The task is to find, among 11 crystals of the Cu3Au type, a crystal whose maximum instantaneous d-shell moment is 1.9 μB within 0.1 μB. Each candidate is calculated in turn with PBEsol+DMFT, using w2dynamics 1.1.5 on the bands of Quantum ESPRESSO 7.5. Before these calculations were made, each structure was relaxed using PBEsol. The DMFT results are for the paramagnetic state at 600 K.

Earlier calculations have provided the maximum lasting d-shell moment for every candidate. These are collected in the following table.

```
candidate	max. lasting moment of a d shell (μB)
MnIr3	1.71
Mn3Pt	1.42
Ni3Ge	0.08
Fe3Mo	0.55
FePd3	2.99
AlCo3	0.56
Fe3Sn	1.76
CrPd3	4.14
Ni3Sn	0.09
Mn3Al	1.87
VFe3	0.65
```

For crystals of the Cu3Au type, earlier results indicate that the maximum instantaneous d-shell moment is mostly larger where the maximum lasting d-shell moment is larger. We let this steer the search.

1. Take AlCo3 first. Its calculated maximum instantaneous d-shell moment is 1.5 μB.
2. Too low, so a larger maximum lasting d-shell moment is wanted. We take Mn3Pt (1.42 μB), which yields 2.5 μB.
3. A linear estimate from the last two results points to a maximum lasting d-shell moment of roughly 0.90 μB. Among those not yet tried, VFe3 lies nearest with 0.65 μB, and we obtain 1.9 μB.

That matches the target of 1.9 μB, so this crystal is the one sought.